# Screening crystals of space group R3m by minimum optical phonon frequency

Among 13 crystals of space group R3m, the task is to find one with a minimum optical phonon frequency of 25.8 cm⁻¹, within 4.0 cm⁻¹. Candidates were run with PBEsol in VASP, one by one.

The table lists the volume per atom of the candidates, as obtained in earlier calculations.

```
candidate     volume per atom (Å³)
ZnCd3Te3Se                    31.1
MnCdS2                        22.9
AlBAsN                        12.4
MgSnAs2                       27.6
GaBAsN                        12.7
Al2Ga3Sb2As3                  25.2
Al3InSb4                      30.6
ZnBe3SeS3                     16.1
MgZn3O4                       11.9
K3Li3AsP                      26.8
BeCdSeS                       20.7
Mg2PCl                        24.8
CaZnO2                        14.5
```

Within crystals of space group R3m, the volume per atom and the minimum optical phonon frequency have mostly moved in opposite directions in earlier results: a larger volume per atom, a lower minimum optical phonon frequency. That helps decide where to look.

A first calculation for K3Li3AsP yields a minimum optical phonon frequency of 62.3 cm⁻¹.

Too high, so we looked for a larger volume per atom. The choice is ZnCd3Te3Se, whose volume per atom is 31.1 Å³, and the result is 23.3 cm⁻¹.

This crystal is the one we were looking for, so the search stops here.